The following question is considered: at which biaxial strain in the (111) plane is a birefringence of -0.0069 obtained for CaS (rock salt), within 0.0010? It is answered by calculations with PBE in VASP 6.6.1. The settings open to calculation are restricted to -1.2, 0, +1.2 and +2.4 %.

The starting point is 0 %, for which 0.0000 is found. The result lies above the target, and one run does not indicate the direction of change. A second run is therefore made at +2.4 %, giving -0.0158. A linear estimate from the last two runs places the target at about +1.0 %. The run is therefore made at +1.2 %, the nearest available setting, and yields -0.0067. This is within the tolerance, and the search ends.